## Selecting from crystals that contain niobium by formation energy

The aim is to find which of 9 crystals that contain niobium has a formation energy of -3.09 eV/atom, within 0.10 eV/atom. The formation energy is calculated for one candidate at a time with PBEsol in Quantum ESPRESSO 7.5.

The following values of the volume per atom come from earlier calculations on the candidates.

```
candidate      structure  volume per atom (Å³)
Ta2Nb2AsP3            Cm                  15.9
KNaNb2O6              R3                  12.6
TaNbNi2           P4/mmm                  13.8
Sr4HfTiNb2O12     I4/mmm                  12.9
Sr3NbGaO7           I4mm                  13.4
NbAl2Co            I-4m2                  14.1
NbCo6Si6          P6/mmm                  11.4
NbCd2SbAs4          Pmm2                  27.6
YNbO4              P-4m2                  11.3
```

For crystals that contain niobium, earlier results link a larger volume per atom with a higher formation energy in most cases. Candidates are picked on that basis.

Sr3NbGaO7 is calculated first and gives -2.78 eV/atom.

The result is too high, so the next candidate has a smaller volume per atom: KNaNb2O6, at 12.6 Å³. It gives -2.59 eV/atom.

The rule of thumb fails for KNaNb2O6, whose result lies further from the target. The volume per atom is thus not decisive on its own, and further candidates are calculated. To bring the value down, YNbO4 is calculated next, with a smaller volume per atom of 11.3 Å³. It yields -3.04 eV/atom.

The result matches the target of -3.09 eV/atom within the tolerance, so this crystal is the one sought.